We run VASP with MS2 at several values of the pressure until the mean nearest-neighbour distance of TaNb3Bi4 (Pmm2) lies within 0.0020 Å of 2.8184 Å. Runs are possible only at 0, 1.5, 3 and 6 GPa, and the search therefore stays within this set.

We begin with a run at 0 GPa. It gives 2.8548 Å.

So far the value is too high. We know that pressure usually brings the atoms closer together. The next run therefore uses 1.5 GPa and returns 2.8448 Å.

Drawing a straight line through the last two results, we expect the target at about 5.5 GPa. The run at 6 GPa, the nearest setting, yields 2.8179 Å.

That meets the tolerance, so no further run is needed.